Question: which pressure gives VB2 (P6/mmm) a density of 5.17 g/cm³, within 0.01 g/cm³? It is answered by runs with PBE in SIESTA 5.4.2. Only the following settings are available: 0, 5, 10 and 15 GPa.

The first run, at 10 GPa, gives 5.26 g/cm³. The value so far is too high. Since pressure raises the density, the next setting is 5 GPa, which gives 5.17 g/cm³. Since this lies within the tolerance of the target value, no further runs are needed.